At which pressure does the band gap of Si7Ge3 (R3m) come to 0.30 eV, within 0.01 eV? Calculations with PBE in CP2K 2026.2 answer this. No values are stored for settings other than 0, 1.5, 3 and 6 GPa.

At 6 GPa, the starting run gives 0.23 eV.

A first run at the edge of the range gave a value that was too low. Because settings remain on one side only, 3 GPa is tried next. It gives 0.30 eV. This is within the tolerance, so the search ends here.